**Search over the shear strain between [110] and [001] for a target mean nearest-neighbour distance of ZnS (zinc blende)**

To locate the shear strain between [110] and [001] giving a mean nearest-neighbour distance of 2.311 Å (within 0.001 Å) for ZnS (zinc blende), a series of PBEsol calculations was run in GPAW 26.7.0. The grid of settings comprised 0, +1.5, +3 and +4.5 % only.

At 0 %, the initial calculation yielded 2.319 Å.

Since the result from the extreme setting used first was too high, all remaining candidates lay on one side of it. The run with +3 % followed and yielded 2.311 Å.

This lay close enough to the target of 2.311 Å, and the search stopped after two runs.